Among 12 gallium-doped crystals that contain oxygen, we want the one whose change in volume per atom lies within 0.2 % of -1.1 %. We calculate the change in volume per atom for one candidate at a time with MACE-MPA-0, using MACE. The distances to the site's neighbours of the candidates, known from earlier calculations, are as follows:

```
candidate  crystal structure                      defect  mean distance to neighbours (Å)
SnO2                    Pbcn  Ga-doped, cell of 24 atoms                             2.03
TiSnO4                 F-43m  Ga-doped, cell of 24 atoms                             1.82
SiGeN2O                 P2_1  Ga-doped, cell of 30 atoms                             1.89
ZnSnO3                   R-3  Ga-doped, cell of 40 atoms                             2.08
MgCdO2                  P3m1  Ga-doped, cell of 36 atoms                             1.92
ZnSiO3                   R32  Ga-doped, cell of 40 atoms                             2.00
TiCdAg2O4              P-3m1  Ga-doped, cell of 32 atoms                             2.08
Ca2SnO4                 Pbam  Ga-doped, cell of 56 atoms                             2.11
Mg3ZnO4                 P3m1  Ga-doped, cell of 32 atoms                             1.91
HfSiGe2O8               Pmmm  Ga-doped, cell of 36 atoms                             2.01
In2CdO4               spinel  Ga-doped, cell of 28 atoms                             1.97
V2Zn3O8                 Cmce  Ga-doped, cell of 26 atoms                             2.04
```

For gallium-doped crystals that contain oxygen, previous results indicate that the change in volume per atom mostly falls as the distance to the site's neighbours rises: a larger distance to the site's neighbours tends to mean a smaller change in volume per atom. The choice of candidate follows this trend.

The first candidate is Ga-doped SiGeN2O, and its change in volume per atom comes out at 1.9 %. Too high. We move to a crystal with a larger distance to the site's neighbours, namely Ga-doped ZnSnO3 (2.08 Å), which gives -0.4 %. To bring the value down toward the target, we try a larger distance to the site's neighbours. Ga-doped Ca2SnO4, at 2.11 Å, gives -1.1 %. This crystal falls within the tolerance of the target, so the search ends with it.